# Tuning the volume per atom of Ta2VMoC4 (R-3m) by changing the biaxial strain in the (0001) plane

Suppose we need the volume per atom of Ta2VMoC4 (R-3m) to be 10.330 Å³, to within 0.008 Å³. At which biaxial strain in the (0001) plane does that happen? Calculations with PET-OMAD-S in UPET can tell us. Before you choose, check which settings are available. The calculations exist only for 0, +0.5, +1 and +1.5 %.

To begin, a run at 0 % yields 10.222 Å³.

So far the value is too low. Since stretching a crystal usually gives it more volume, the next setting should lie on the side this points to, so we try +0.5 %. It gives 10.275 Å³.

Using a straight line through the two latest results, the estimate is about +1.02 %. The closest setting we can use is +1 %, and it yields 10.328 Å³.

That is within the tolerance of the target, so the search is finished.

All of the runs discussed so far are collected in the following table, from first to last.

```
strain (%)  volume per atom (Å³)
0                         10.222
0.5                       10.275
1                         10.328
```